For Ti3V2N5 (R-3m), the strain along [0001] under uniaxial stress giving a mean nearest-neighbour distance of 2.074 Å (within 0.001 Å) is determined by a series of PET-OMAD-S runs in UPET. Calculations are available for 0, +1, +2 and +3 % only.

The search is started at 0 %, which gives 2.066 Å.

So far the value is too low. +2 % is tried next, since stretching a crystal usually moves its atoms apart. It gives 2.071 Å.

A straight line through the last two runs reaches the target at about +3.2 %. The nearest available setting, +3 %, gives 2.074 Å.

With this, the tolerance is satisfied. In total, three runs were made.

The runs are summarised in the following table, in the order in which they were carried out.

```
strain (%)  mean nearest-neighbour distance (Å)
0                                         2.066
2                                         2.071
3                                         2.074
```